This search covers 10 crystals that contain zirconium. The goal is a volume per atom of 14.6 Å³, within 0.2 Å³. Candidates are calculated one at a time with SevenNet-0+D3(BJ) in SevenNet 0.13.0. For all candidates, the mean atomic mass is known in advance. It is listed below.

```
candidate,structure,mean atomic mass (u)
Ba2ZrTiO6,P4/mmm,50.97
Ba2ZrPbO6,P4/mmm,66.91
ZrCdO3,R3c,50.33
BaSrZrHfO6,P4/nmm,59.07
Sr4Zr3TiO12,Im-3m,43.20
SrZr2Nb2Pb2O12,R-3m,55.91
Sr2ZrHfO6,Pmm2,54.09
SrZrI2O2,P4mm,77.44
ZrO2,Pca2_1,41.07
ZrSiO4,I4_1/a,30.55
```

The choice is guided by earlier results for crystals that contain zirconium. In those, the mean atomic mass and the volume per atom mostly increase together. A higher mean atomic mass therefore points to a larger volume per atom.

We begin with Ba2ZrPbO6, which gives 15.6 Å³.

We are above the target. Next is SrZr2Nb2Pb2O12, with a lower mean atomic mass of 55.91 u. Its result is 14.5 Å³.

This crystal meets the tolerance. The search ends after two runs.